Screening crystals that contain hafnium for a target formation energy

The search covers 14 crystals that contain hafnium. The target is a formation energy of -2.486 eV/atom with a tolerance of 0.080 eV/atom, and each candidate is calculated singly with SevenNet-0 in SevenNet 0.13.0. The mean atomic mass is already known for every candidate. The table below lists it.

| candidate | structure | mean atomic mass (u) |
|---|---|---|
| HfSiSn2O8 | P3m1 | 47.7 |
| Mg2HfNbO6 | P4/mmm | 41.6 |
| Zr2HfSi3O12 | P2 | 35.4 |
| CaHfAl2O6 | Pmma | 36.9 |
| Zr3HfO8 | P-4m2 | 48.3 |
| Zr3HfN4 | C2/m | 63.5 |
| HfGeO4 | P4/nbm | 52.5 |
| HfTaN2 | P3m1 | 96.9 |
| ZrHfSi2O8 | P2 | 37.8 |
| ScZr3HfAlN2 | P3m1 | 69.0 |
| HfSi2GeO8 | Immm | 36.3 |
| YHfC4 | Pmmm | 52.6 |
| Hf4TiCN4 | R3m | 83.0 |
| Zr2HfSe6 | P-3m1 | 92.8 |

The choice among candidates rests on a trend seen earlier for crystals that contain hafnium. There, a higher formation energy mostly accompanies a higher mean atomic mass.

1. The first candidate is Zr2HfSe6. Its formation energy comes out as -1.169 eV/atom.
2. This result is too high. A crystal with a lower mean atomic mass is taken next. This is Zr3HfN4, with a mean atomic mass of 63.5 u, and it gives -1.733 eV/atom.
3. The result is above the target. Moving to a lower mean atomic mass leads to HfSiSn2O8, whose mean atomic mass is 47.7 u. The calculation gives -2.164 eV/atom.
4. Fitting a straight line through the last two results points to a mean atomic mass of about 35.9 u. HfSi2GeO8 is the closest candidate left, at 36.3 u, and gives -2.501 eV/atom.

This crystal is therefore the one sought, and the search ends.